### Finding a crystal with a target density among crystals that contain tellurium

Our question is which of 10 crystals that contain tellurium has a density of 5.99 g/cm³, allowing a tolerance of 0.06 g/cm³. We calculate the density with r2SCAN+D3(BJ) in the unnamed code, one candidate after another.

To guide the search, we use the mean atomic mass, which is already known for every candidate and is listed in the following table.

\begin{tabular}{lrr}
\hline
candidate & structure & mean atomic mass (u) \\
\hline
Zn2BeTeSe2 & P3m1 & 71 \\
Ga4Te3Se & P-3m1 & 93 \\
AsPTe3 & P2/m & 98 \\
LaTe2 & Pmmn & 131 \\
Zn4CdTe4Se & Imm2 & 96 \\
Zr2Te3Se & P-3m1 & 107 \\
VTe2 & P6\_3/mmc & 102 \\
Sb2TeSe2 & R-3m & 106 \\
AsTeI & P3m1 & 110 \\
WMoTe2S2 & Cm & 100 \\
\hline
\end{tabular}

For crystals that contain tellurium, earlier results suggest that a higher mean atomic mass usually goes together with a higher density. This gives us a useful hint about which candidate to try next.

The first candidate is WMoTe2S2, and the calculation gives a density of 7.49 g/cm³.

To bring the value down toward the target, we pick a crystal with a lower mean atomic mass, namely Zn2BeTeSe2 with 71 u. It yields 5.28 g/cm³.

That falls short of the target, so we move to a higher mean atomic mass and calculate Ga4Te3Se (93 u). The result is 5.31 g/cm³.

This is too low, so we next try a crystal with a higher mean atomic mass: AsPTe3, whose mean atomic mass is 98 u. It gives 5.99 g/cm³.

With this result we have found the crystal we were after, and no further calculations are needed. In total, the search for 5.99 g/cm³ took four runs.